The search seeks, among 14 crystals that contain niobium, one with a density of 8.31 g/cm³ to within 0.20 g/cm³, calculating each candidate in turn with PBEsol in VASP.

Each candidate's mean atomic mass, known in advance, is given below.

```
candidate      structure  mean atomic mass (u)
Nb8GaNi2Si          P422                    80
NbAg3Se4           P-42m                    92
Zr3NbO8             Pmmm                    41
ZrTi2NbN4           P2/m                    42
Nb4C3               R-3m                    58
TaNbC2                C2                    74
NbWO4             Pmn2_1                    57
NbCr2           P6_3/mmc                    66
NbAl2CoNi2          Amm2                    54
NbCo2Ir           P4/mmm                   101
HfTi2Nb3C5N           Cm                    52
Li4LaNbN4           P2/m                    32
Li4TaNb2BiO12         R3                    40
NbC                 Cmcm                    52
```

Earlier results for crystals that contain niobium show that those with a higher mean atomic mass mostly have a higher density, which guides the choice of candidates.

1. For NbCr2, the first candidate, the density comes out as 8.07 g/cm³.
2. Too low, so the search turns to a higher mean atomic mass, choosing Nb8GaNi2Si (80 u), which gives 8.41 g/cm³.

The search ends here, as this crystal fulfils the requirement.